**Workflow record: band gap of Si5SnC6 (P3m1) controlled by biaxial strain in the (0001) plane**

This search looked for the biaxial strain in the (0001) plane that brought the band gap of Si5SnC6 (P3m1) to 1.67 eV, with a tolerance of 0.04 eV, using GFN1-xTB in tblite. The geometries had been relaxed with a different method, PBE, prior to these calculations. Calculations could be carried out only at -4.5, -3, -1.5 and 0 %.

Starting at 0 %, the calculated value was 2.07 eV. A value that was too high came from the first run, which had used the setting at the end of the range. The search therefore continued with −3 % on the only side left, and this run gave 1.77 eV. A straight line through the last two runs reached the target at about −4.0 %. The nearest setting available was −4.5 %, which gave 1.58 eV. No setting satisfied the tolerance. The results for the neighbouring settings −4.5 % and −3 % enclosed the target of 1.67 eV, and the closer one was for −4.5 %, at 1.58 eV. A straight line through both results crossed the target at about −3.8 %.